I ask at which strain along [001] under uniaxial stress the Fermi velocity of ScRu (CsCl type) reaches 5.01 ×10⁵ m/s, within 0.01 ×10⁵ m/s, and answer it with WC calculations in FLEUR. The structures used here had been relaxed beforehand with PBE, not with the method of the calculations themselves. For this question I am restricted to runs at -3.6, -2.4, -1.2 and 0 %.

I start at 0 % and obtain 4.96 ×10⁵ m/s.

I began at an extreme setting, and the value came out too low. That leaves the settings on a single side, and of these I take -2.4 % next. The result is 5.01 ×10⁵ m/s. This is within the tolerance, so I stop here.